Step by step: reaching a chosen volume per atom in Ta2O5 (Pmmn) by changing the strain along [010] under uniaxial stress

Our question is simple to state: what strain along [010] under uniaxial stress brings the volume per atom of Ta2O5 (Pmmn) to 14.108 Å³, to within 0.005 Å³? Calculations with PBE in the unnamed code will tell us. Runs are available at -2.25, -1.5, -0.75 and 0 % and at no other settings.

Our starting point is 0 %, which gives 14.139 Å³.
The value so far is too high. We know that stretching a crystal usually gives it more volume, so the next setting to try is -1.5 %. It gives 14.072 Å³.
A linear estimate from the last two runs points to about -0.69 %. The nearest setting available is -0.75 %, and there the result is 14.105 Å³.
This result is close enough to the target, so the search stops after three runs.